The target is a density of 4.45 g/cm³ for LiGaSiO4 (C2/m), to within 0.02 g/cm³. The setting varied is pressure, and each run uses PBEsol in VASP. Calculations are available only at the following settings: 0, 4, 8 and 12 GPa.

The search begins at 0 GPa, with a result of 4.23 g/cm³. The value so far is too low. Since pressure raises the density, the next setting is 4 GPa, on the side this points to. It gives 4.35 g/cm³.

The last two runs, joined by a straight line, point to roughly 7.3 GPa. 8 GPa is the closest setting available and yields 4.46 g/cm³. Here the result is close enough to 4.45 g/cm³ to fall within the tolerance, which ends the search.